The aim is to find the pressure at which MgGeO2 (P4mm) has an effective hole mass of 0.98 mₑ, within 0.05 mₑ. The runs use PBE in SIESTA 5.4.2. All structures were first relaxed with rev-vdW-DF2. The values were then calculated on these structures. Runs can be made at 0, 1.5, 3 and 6 GPa only.

The first run, at 0 GPa, gives 1.57 mₑ. A result that is too high at an extreme setting leaves settings on one side only. The search therefore continued with 3 GPa. This run gave 0.99 mₑ. This is close enough to the target. The search took two runs in all.